The mean nearest-neighbour distance of Nb (bcc) as a function of thickness of a film with (001) faces, and where it hits the target

The aim is to find the thickness of a film with (001) faces at which Nb (bcc) has a mean nearest-neighbour distance of 2.806 Å, to within 0.002 Å. The runs use PBE in GPAW. The settings available for the runs are 6.6, 9.9, 13.2 and 16.5 Å, and no others.

We start at 6.6 Å and get 2.775 Å. The value from the first run, made at the extreme setting, is too low. With only one direction left, we take 13.2 Å next. The result is 2.791 Å.

This moved in the right direction, though not far enough. The next run is further on, at 16.5 Å, and gives 2.806 Å. With 2.806 Å at 16.5 Å, the target is met. In total we needed three runs.